Biaxial strain in the (001) plane required for a given in-plane stress in Sr2TiNbO6 (P4/mmm)

Target: in-plane stress of Sr2TiNbO6 (P4/mmm) equal to −14.267 GPa, within 1.000 GPa. The biaxial strain in the (001) plane needed is found from PBEsol calculations in the unnamed code. The available settings are limited to -3, -1.5, +1.5 and +3 %.

Starting at +1.5 %, a value of 5.623 GPa is found. The value so far is too high. Since more stretching needs more tensile stress, the next setting was taken on the side this indicates: −3 %, which gave −14.638 GPa. The value is within the tolerance, and the search was stopped here, after two runs. The interpolated setting for −14.267 GPa is about −2.92 %.